This section finds, by GLLB-SC calculations in GPAW 26.7.0, the biaxial strain in the (100) plane at which the minimum direct gap of CdP2 (Pna2_1) comes within 0.020 eV of 2.744 eV. Structures: relaxed with HSE06 prior to the calculations reported here. Calculations are available only at -1, 0, +1 and +2 %.

The first run, at 0 %, gives 2.672 eV.

Below target, direction unknown. A second run at +1 % gives 2.544 eV.

The straight line through the previous two results meets the target at roughly -0.6 %, so the next run is at -1 %, the closest setting available. It gives 2.755 eV.

This is within the tolerance of the target, and the search ends.